For GaAlAs2 (Cm), the biaxial strain in the (001) plane giving a minimum direct gap of 1.36 eV, to within 0.01 eV, was sought through a series of calculations with r2SCAN in VASP. The available settings were limited to -1, 0, +1 and +2 %, and no runs were made at other values.

A first calculation at +1 % yielded 1.21 eV. Because the value was too low and the direction of change was not yet known, +2 % was tried next, with a result of 1.08 eV. The straight line through the two most recent results crossed the target near -0.2 %. At 0 %, the nearest available setting, the result was 1.33 eV. The result had moved toward the target without reaching it, so -1 %, further in the same direction, was tried next and gave 1.36 eV. This was within the tolerance, and the search ended.